The aim is to identify which of 8 crystals of four elements has a minimum direct gap of 2.8 eV, to within 0.1 eV. The minimum direct gap is calculated with r2SCAN+D3(BJ) in VASP 6.6.1, one candidate at a time.

The table below gives the mean atomic mass of the candidates, known before the search begins.

```
candidate   structure  mean atomic mass (u)
In2BiSbTe6         Pm                   133
K2ZnSiH8         P3m1                    15
ScAuIN            R3m                    96
In8TeSe6S          Cm                    97
SnH9C3I        P2_1/m                    21
Bi3SbTe5S          Cm                   142
Al6Te2Se3S         Cm                    57
AlGa2InSb4        R3m                    96
```

The choice of candidates draws on earlier results for crystals of four elements, which indicate that a higher mean atomic mass mostly goes together with a smaller minimum direct gap.

The calculation for In2BiSbTe6, taken first, gives 0.4 eV.

The result is below the target, which points to a crystal with a lower mean atomic mass. For Al6Te2Se3S, with a mean atomic mass of 57 u, the value obtained is 1.5 eV.

Since the result falls short of the target, the next candidate is chosen with a lower mean atomic mass. This is K2ZnSiH8, with a mean atomic mass of 15 u, and its calculation yields 2.8 eV.

The deviation from the target lies within the tolerance. This crystal is accordingly the one sought, found after three runs.